Calculations with PBE in GPAW 26.7.0 are used to find, among 10 crystals that contain tin, one with an effective electron mass of 0.528 mₑ within 0.010 mₑ. Each calculation treats a single candidate. Earlier calculations provide the band gap for all candidates. These values are collected below.

| candidate | band gap (eV) |
|---|---|
| BaZr2SnO6 (Pmm2) | 2.9 |
| HgSnPb4S6 (P-3m1) | 0.4 |
| ZrSn3S8 (R-3m) | 0.7 |
| GeSnO4 (F-43m) | 1.8 |
| RbTlSn2I6 (P4/mmm) | 0.4 |
| SiSn3O8 (R-3) | 1.0 |
| SiGe2SnS8 (C2) | 1.6 |
| Cs2CdSnI6 (P4/m) | 0.7 |
| SiGeSn2O8 (C2) | 2.6 |
| BaSrCaMgSn2O8 (P3m1) | 2.1 |

For crystals that contain tin, previous calculations indicate that the effective electron mass is mostly larger where the band gap is larger. The candidates are selected on this basis.

1. The first candidate is HgSnPb4S6, whose effective electron mass comes out as 0.170 mₑ.
2. This is too low, so a crystal with a larger band gap is taken next: BaSrCaMgSn2O8, with a band gap of 2.1 eV. It gives 0.363 mₑ.
3. Since the value is too low, the search moves to a larger band gap and takes BaZr2SnO6 (2.9 eV), which yields 0.782 mₑ.
4. A straight line through the two latest results reaches the target at a band gap near 2.4 eV. With 2.6 eV, SiGeSn2O8 is the nearest remaining candidate and gives 0.523 mₑ.

The crystal sought has thereby been found, after four runs in total.